The search covers 15 crystals that contain sulfur for a minimum direct gap of 3.14 eV ± 0.10 eV. Each candidate is calculated separately with HSE06 in VASP. Geometries come from an earlier relaxation with r2SCAN.

Candidates and their mean atomic mass, known beforehand:

```
candidate     structure  mean atomic mass (u)
Cd2Ag4GeSnS8         Pm                    69
BaZrS3             Pnma                    65
MgCdSeS            Pmm2                    62
Cd6TeSeS4          P3m1                    84
ScTlAg2S4           I-4                    74
OsS2               Pnnm                    85
MgZn2SeS2          P3m1                    50
InCuSeS             P-4                    72
ZnCuAgSiS4          I-4                    49
BaPtS3         P6_3/mmc                    86
Cu2HgSiS4         I-42m                    61
Ga2TeSeS             Cc                    76
Cd5HgTe3S3         P3m1                   103
PtSnS4             P2/m                    74
ZnBeS2            P-4m2                    35
```

Earlier results for crystals that contain sulfur show that those with a higher mean atomic mass mostly have a smaller minimum direct gap. This guides the choice of the next candidate. The search starts with BaZrS3: minimum direct gap is 1.60 eV. The value is too low. ZnBeS2, whose mean atomic mass is lower at 35 u, gives 4.21 eV. Linear estimate: mean atomic mass near 47 u. The nearest remaining candidate, ZnCuAgSiS4 at 49 u, gives 2.41 eV. The search rule, applied to the data collected, narrows the required mean atomic mass to between 35 u and 49 u. None of the candidates still untested lies inside these limits. ZnCuAgSiS4 came closest, with 2.41 eV. The search is therefore stopped without a crystal that meets the target of 3.14 eV.